We now ask which of 10 crystals that contain phosphorus has an effective electron mass of 0.204 mₑ, within 0.020 mₑ. The effective electron mass is calculated with r2SCAN in VASP, one candidate at a time. The crystal structures used here had been relaxed beforehand with LDA. Earlier calculations provide the band gap of every candidate, which we collect here.

```
candidate            band gap (eV)
AlGaIn2As2P2 (Pmm2)            1.4
Al3P3N8 (P-6)                  0.8
Ga2AsP (P3m1)                  1.1
In3As2P (Imm2)                 0.6
In4As3P (Pc)                   0.5
Ga5AsP4 (R3m)                  1.6
IrPS (Pmn2_1)                  1.5
Zn2SiGeP4 (I-4)                1.3
GaPO4 (C222_1)                 5.4
In2AsP (P3m1)                  0.7
```

To choose among the candidates, we use a trend seen in earlier results for crystals that contain phosphorus: those with a larger band gap mostly show a larger effective electron mass. For In3As2P, the first crystal we calculate, the effective electron mass is 0.043 mₑ. We are below the target, and a crystal with a larger band gap comes next: Ga5AsP4, at 1.6 eV. Its result is 0.314 mₑ. From a linear estimate based on the last two runs, the target should lie at a band gap near 1.2 eV. The closest candidate left is Ga2AsP, with 1.1 eV. Its result is 0.193 mₑ. Since this falls within the tolerance, this crystal is the answer, found after three runs.